Goal: find the pressure at which the density of ZrNb4VN6 (P3m1) reaches 8.089 g/cm³, within 0.010 g/cm³. Calculations with PBEsol in Quantum ESPRESSO. The grid of settings is fixed at 0, 4, 8 and 12 GPa, so every run has to use one of these.

First run at 12 GPa gives 8.272 g/cm³. Current result: too high. Because pressure raises the density, 8 GPa is the setting to try next. The run gives 8.181 g/cm³. Drawing a line through the last two results gives about 4.0 GPa. At 4 GPa the result is 8.088 g/cm³. The target is met within tolerance after three runs. No further runs.